Searching over the number of layers for a wanted electron affinity of GaS (P6_3/mmc)

For GaS (P6_3/mmc), we want to find the number of layers at which the electron affinity comes to 3.91 eV, within 0.01 eV. We answer this with calculations using PBE+D3(BJ) in VASP 6.6.1. Only the following settings are open to us for calculations: 1, 2, 3 and 4 layers. Any answer must come from one of these.

Our first calculation is at 2 layers, and the result is 3.84 eV.
The value is below the target. With only one result, we do not yet know which direction raises it, so we try 4 layers next and get 3.94 eV.
Since the target is between what we found at 2 layers and at 4 layers, we next run at 3 layers, which sits between these settings. The result is 3.91 eV.
That result lies within the tolerance, and we can stop here. The search took three runs.

For reference, here are all the runs from this example, listed in the order they were made.

| layers | electron affinity (eV) |
|---|---|
| 2 | 3.84 |
| 4 | 3.94 |
| 3 | 3.91 |